Search over strain along [0001] under uniaxial stress for a target minimum direct gap of Sc3InN4 (R-3m)

At which strain along [0001] under uniaxial stress does the minimum direct gap of Sc3InN4 (R-3m) reach 1.481 eV, within 0.006 eV? WC calculations in SIESTA 5.4.2 are used to find out. Structure relaxation had been done beforehand with PBEsol. No settings other than 0, +0.8, +1.6 and +2.4 % can be run.

We start at 0 % and obtain 1.607 eV. Since the first run, at the extreme setting, came out too high, the search can only move in one direction. +0.8 % comes next and gives 1.567 eV. A straight line through the two latest results crosses the target at roughly +2.52 %. With +2.4 % as the nearest available setting, the run gives 1.485 eV. This is within the tolerance, so the search ends after three runs.